Let's find which share of Mg replaced by Zn brings the lattice parameter a of Mg3As2P4 (P-43m) to 5.74 Å, within 0.01 Å. The calculations use r2SCAN in the unnamed plane-wave code. We can only run the calculation at a fixed set of settings, namely 0, 33.3, 66.7 and 100 %.

At 100 %, the first calculation comes out at 5.68 Å. So the opening run was at the edge of the range, and it gave too low a value. There is no room to go further out, which means every remaining candidate is on one side. We take 66.7 % next and get 5.74 Å. So the result falls within the tolerance, and the search is finished after two runs.